## Crystals that contain arsenic: screening by Fermi velocity

Target: a Fermi velocity of 1.52 ×10⁵ m/s (within 0.30 ×10⁵ m/s) among 14 crystals that contain arsenic. Candidates are calculated one at a time with PBEsol using CP2K. Known volume per atom of the candidates, from earlier calculations:

| candidate | structure | volume per atom (Å³) |
|---|---|---|
| AlAs | NiAs type | 18.500 |
| LaLuBiAs | R3m | 28.890 |
| GaSbAsP | R3m | 27.121 |
| TiAs | NiAs type | 17.395 |
| Ru2AsSe | Pmm2 | 16.505 |
| VNiAs | half-Heusler | 14.395 |
| MgGeAs2 | R-3m | 20.456 |
| GaAs | rock salt | 19.053 |
| Cu2AsCl | P3m1 | 16.801 |
| LiAs | P4/mmm | 15.940 |
| Ru2AsS | Pmm2 | 15.159 |
| TiAs | rock salt | 17.074 |
| RuAs | wurtzite | 20.421 |
| Ni2AsBr | P-6m2 | 15.979 |

In earlier results for crystals that contain arsenic, those whose volume per atom is larger mostly have a higher Fermi velocity. The selection follows this rule, restricted to crystals that contain arsenic.

1. TiAs (rock salt) comes first and gives 4.50 ×10⁵ m/s.
2. Above target, so a smaller volume per atom is needed. VNiAs, at 14.395 Å³, gives 1.46 ×10⁵ m/s.

This crystal is the one sought, and the search ends after two runs.